# Tuning the mean nearest-neighbour distance of GeBiSbTe4 (Cm) by biaxial strain in the (100) plane

Exercise: at which biaxial strain in the (100) plane does the mean nearest-neighbour distance of GeBiSbTe4 (Cm) reach 2.977 Å, within 0.001 Å? Calculations with rev-vdW-DF2 in VASP answer this. Only the settings -3.6, -2.4, -1.2 and 0 % can be used for runs.

At 0 %, the first run gives 2.997 Å. With the value too high and given that stretching a crystal usually moves its atoms apart, the search moves to -1.2 %. Result: 2.988 Å.

The last two runs, joined by a straight line, meet the target at about -2.7 %. At -2.4 %, the nearest setting, the result is 2.978 Å. The result meets the target 2.977 Å within the tolerance, so no further run is needed.